The biaxial strain in the (0001) plane required for a given band gap of MoS2 (P6_3/mmc)

The aim is to establish the biaxial strain in the (0001) plane for which the band gap of MoS2 (P6_3/mmc) lies within 0.01 eV of 0.76 eV. To this end, runs at several settings were made with PBEsol in PySCF. Structural relaxation preceded these calculations and was carried out with PBE+D3(BJ). Calculations can be performed only at the following settings: -2, -1, 0, +1 and +2 %.

The first run, at 0 %, gives 0.74 eV. This is too low. Since a single run does not show in which direction to proceed, a second run is made at +2 %. It gives 0.66 eV. Since the result departed further from the target, the setting is moved the other way, to -1 %, which yields 0.76 eV. The result is thus close enough to the target, and the search is complete after three runs.

The following table gives all runs in the order in which they were made.

| strain (%) | band gap (eV) |
|---|---|
| 0 | 0.74 |
| 2 | 0.66 |
| -1 | 0.76 |